Using WC in SIESTA 5.4.2, we determined the strain along [11-20] under uniaxial stress required for the band gap of CdS (wurtzite) to equal 1.19 eV within 0.01 eV. Runs are available at -2.4, -1.6, -0.8 and 0 % and at no other settings.

The search started at 0 %, where the value obtained was 1.27 eV. An extreme setting was used for the first run, and its value exceeded the target. The remaining candidates therefore all lay to one side of it. Moving to -1.6 % gave 1.22 eV.

From a linear estimate through the last two runs, the target should be reached at roughly -2.56 %. At -2.4 %, the closest accessible setting, the value was 1.19 eV. The result is within the tolerance, and no further runs were needed. In total the search took three runs.